I search for the biaxial strain in the (001) plane that gives BaSrRu2O6 (Amm2) a density of 6.43 g/cm³, within 0.02 g/cm³. The runs use MACE-MPA-0 in MACE 0.3.16. The available runs cover -2.4, -1.2, 0, +1.2 and +2.4 %, with nothing in between.

The first result, at +1.2 %, is 6.51 g/cm³. So far the value comes out too high. I choose +2.4 % next because stretching a crystal usually lowers its density, and it gives 6.43 g/cm³. That result is close enough to 6.43 g/cm³, and the search ends after two runs.